Matching a target Young's modulus within a set of crystals of space group P422

Here the search is over 9 crystals of space group P422 for a Young's modulus of 115 GPa, allowing 3 GPa. The calculations are done one at a time with PET-MAD-S 1.6 in UPET.

For each candidate we already have the mean nearest-neighbour distance from earlier calculations:

```
candidate   mean nearest-neighbour distance (Å)
CaAl4PbS8                                 2.375
TaNbTe8                                   2.896
ZrHfSi2S8                                 2.255
Al8Cu2PtIr                                2.545
CaAl4PbTe8                                2.748
TaNbSe8                                   2.571
TaNbS8                                    2.248
CaAl4PbSe8                                2.512
ZrHfGe2S8                                 2.336
```

For crystals of space group P422, earlier results show that those with a larger mean nearest-neighbour distance mostly have a lower Young's modulus. That helps decide which candidate to try next.

I started with CaAl4PbTe8, whose Young's modulus comes out as 35 GPa. Since the result is too low, I moved to a crystal with a smaller mean nearest-neighbour distance, namely ZrHfSi2S8 (2.255 Å), which gives 127 GPa. Drawing a straight line through the last two points, the target corresponds to a mean nearest-neighbour distance near 2.319 Å. The nearest remaining crystal is ZrHfGe2S8 (2.336 Å), which gives 116 GPa. This crystal matches the target within tolerance, which ends the search.